To find the share of P replaced by As that brings the density of B2PN (Cm) to 3.6 g/cm³ (within 0.1 g/cm³), I ran a series of PBEsol calculations with VASP. The settings available are 0, 33.3, 66.7 and 100 %. No other values can be run.

Starting at 33.3 %, the run gives 3.8 g/cm³. Too high, but a single run doesn't show the trend. A second run at 100 % gives 4.8 g/cm³.

Wrong direction. Trying the other side, at 0 %, gives 3.2 g/cm³. Neither 0 % nor 33.3 % is within the tolerance, although the target of 3.6 g/cm³ sits between their results and no setting lies between them. The closest result belongs to 33.3 %: 3.8 g/cm³. A linear estimate places the target at about 22 %.